**Finding the strain along [001] under uniaxial stress that gives Rb2GeSe3 (C2/m) the wanted effective hole mass**

Question: at which strain along [001] under uniaxial stress does Rb2GeSe3 (C2/m) reach an effective hole mass of 1.447 mₑ, to within 0.005 mₑ? The answer comes from PBEsol calculations run in VASP. Runs exist for -2.4, -1.6, -0.8 and 0 % and for no other settings.

A first calculation at 0 % comes out at 1.485 mₑ. An extreme setting was tried first. The value there is too high. Only one direction is left open. Setting -1.6 % is run next. It yields 1.412 mₑ. From the last two runs, a linear estimate gives roughly -0.83 %. The next run is at -0.8 %, the nearest available, and gives 1.445 mₑ. That counts as a match for the target, and the search ends here after three runs.

To keep track, the runs above are listed again in the table, in the same order in which they were made.

| strain (%) | hole mass (mₑ) |
|---|---|
| 0 | 1.485 |
| -1.6 | 1.412 |
| -0.8 | 1.445 |